**Solution: choosing one of the crystals of four elements by its formation energy**

The task is to pick from 14 crystals of four elements one whose formation energy is −0.68 eV/atom, to within 0.10 eV/atom. I run PBE calculations in CP2K 2026.2 for one candidate after another. For each candidate I already know the mean nearest-neighbour distance from earlier calculations:

| candidate | structure | mean nearest-neighbour distance (Å) |
|---|---|---|
| SrHfMoO6 | F-43m | 2.045 |
| TiMoSeS | P3m1 | 2.487 |
| Y2AlInO6 | R3 | 2.043 |
| TaOsBi2O8 | I-4 | 1.962 |
| Al3In3Sb4As2 | Cm | 2.663 |
| In4BAs2N3 | R3m | 2.146 |
| Al2GaInO6 | P-6m2 | 2.001 |
| TiCo2MoSi2 | Pmc2_1 | 2.366 |
| KHf2BiO6 | Fm-3m | 2.226 |
| Pd3PtSi3Ge | Pm | 2.469 |
| GaInHgTe4 | I-4 | 2.738 |
| PdPt3Si3Ge | Pm | 2.460 |
| ZrSnPb2O6 | I4mm | 2.174 |
| TaVAl2O8 | P2 | 1.859 |

Earlier results for crystals of four elements show that those with a larger mean nearest-neighbour distance mostly have a higher formation energy. I use this to choose the next candidate. The first candidate is KHf2BiO6. Its formation energy is −2.56 eV/atom. The result is below the target. Next I try Al3In3Sb4As2, whose mean nearest-neighbour distance is larger (2.663 Å), and obtain −0.19 eV/atom. A linear estimate from the last two results gives a mean nearest-neighbour distance of about 2.573 Å. The closest remaining candidate is TiMoSeS (2.487 Å), which yields −0.72 eV/atom. With this I have found the crystal for the target of −0.68 eV/atom after three runs.